Calculations with PBEsol in VASP are used to determine the share of Mg replaced by Cd at which the Debye temperature of MgO (rock salt) equals 392 K, within a tolerance of 30 K. Runs are available at 0, 25, 50, 75 and 100 % and at no other settings.

The first run, at 0 %, gives 930 K. An initial value above the target, obtained at the limit of the range, left settings on only one side to try. Next was 25 %: 647 K.

The last two runs suggest, by a linear estimate, a setting of about 48 %. The closest one available is 50 %, and it yields 502 K. A linear estimate from the last two runs places the target near 69 %. We therefore run at 75 %, the closest setting available, and obtain 412 K. Since this is within the tolerance, the search is complete.